# Finding the thickness of a film with (11-20) faces that gives TiAl4 (R-3m) a target work function

I want the thickness of a film with (11-20) faces at which the work function of TiAl4 (R-3m) reaches 3.76 eV, within 0.01 eV. I calculate it with PBE in the unnamed plane-wave code. I can only run the calculation at 4.4, 5.9, 7.3 and 8.8 Å.

Starting point 8.8 Å. Result: 3.70 eV. I started at one end of the available settings and the value was too low. Every remaining setting lies on one side. With 7.3 Å the value is 3.76 eV. This result is within the tolerance, so no further runs are needed.